Biaxial strain in the (001) plane and the mean nearest-neighbour distance of Al2CuRh (P4/mmm)

Question: at which biaxial strain in the (001) plane does the mean nearest-neighbour distance of Al2CuRh (P4/mmm) reach 2.5692 Å, within 0.0010 Å? Calculations with PBEsol in GPAW answer it. The set of possible settings is fixed. It consists of -2, -1, 0, +1 and +2 %.

The search begins at 0 %, with a result of 2.5743 Å.

Because stretching a crystal usually moves its atoms apart and the current value is too high, the next setting to try is -2 %. This yields 2.5661 Å.

A straight line through the last two runs reaches the target at about -1.2 %. The nearest available setting is -1 %. It gives 2.5699 Å.

The tolerance is met. The search stops here.